The target is an electron affinity of 3.418 eV, with a tolerance of 0.030 eV. We compute candidates from 13 films with (11-20) faces that contain tin one after the other, using r2SCAN in GPAW 26.7.0. Before the search starts, we list the band gap of each candidate from earlier calculations.

| candidate | crystal structure | film | band gap (eV) |
|---|---|---|---|
| Ge2SnTe2Se(11-20) | P3m1 | 8.4 Å | 0.9 |
| Si2Ge2SnC(11-20) | P3m1 | 7.6 Å | 0.2 |
| SrAlSnH(11-20) | P3m1 | 4.5 Å | 0.5 |
| SiGeSn(11-20) | P3m1 | 8.3 Å, H-capped | 1.3 |
| Si3Ge2SnC2(11-20) | P3m1 | 3.6 Å | 1.2 |
| Sn3TeSeS(11-20) | P3m1 | 4.2 Å | 1.3 |
| Sn2TeSe(11-20) | R-3m | 8.7 Å | 0.9 |
| Si5Sn(11-20) | P3m1 | 8.0 Å, H-capped | 1.4 |
| SnPb2Se3(11-20) | P-3m1 | 8.6 Å | 1.1 |
| Si2Ge3Sn(11-20) | P3m1 | 8.1 Å, H-capped | 1.4 |
| Sn3TeSe2(11-20) | P-3m1 | 8.7 Å | 0.9 |
| GeSnSeS(11-20) | R3m | 8.0 Å | 1.1 |
| SiSn(11-20) | wurtzite | 8.4 Å, H-capped | 1.8 |

Among films with (11-20) faces that contain tin, a larger band gap has mostly gone together with a smaller electron affinity in earlier results, and the search makes use of this. The first candidate is Sn3TeSeS(11-20), and its electron affinity comes out as 3.612 eV. This is too high, so we take a crystal with a larger band gap next: Si5Sn(11-20), whose band gap is 1.4 eV. It gives 3.407 eV. This crystal matches the target of 3.418 eV, and the search stops after two runs.